The task is to find the biaxial strain in the (0001) plane that brings the density of Ti3VAl2C2 (P3m1) to 4.195 g/cm³ within 0.009 g/cm³. I use r2SCAN in VASP for each run. For the calculations, I am limited to -1, 0, +1 and +2 %.

A first run at -1 % yields 4.314 g/cm³.

The result is too high. I know that stretching a crystal usually lowers its density, so the next setting is 0 %. It gives 4.251 g/cm³.

The straight line through the last two runs crosses the target at about +0.9 %. I therefore calculate at +1 %, the nearest setting, which yields 4.192 g/cm³.

With this I have met the target of 4.195 g/cm³ after three runs.

I collect all of these runs in the following table, in the order in which I made them.

| strain (%) | density (g/cm³) |
|---|---|
| -1 | 4.314 |
| 0 | 4.251 |
| 1 | 4.192 |